### Finding the biaxial strain in the (0001) plane that gives BaSb2O6 (P-31m) a target minimum direct gap

For BaSb2O6 (P-31m), we seek the biaxial strain in the (0001) plane at which the minimum direct gap equals 3.292 eV within 0.030 eV, using PBEsol calculations in VASP 6.6.1. For reference, the available settings are -0.8, 0, +0.8 and +1.6 %, and no others.

We begin at 0 %, which gives 3.119 eV.

Since the result is too low and the direction is not yet known, the next run is at -0.8 %. It yields 3.282 eV.

That is close enough to the target of 3.292 eV, and the search stops here.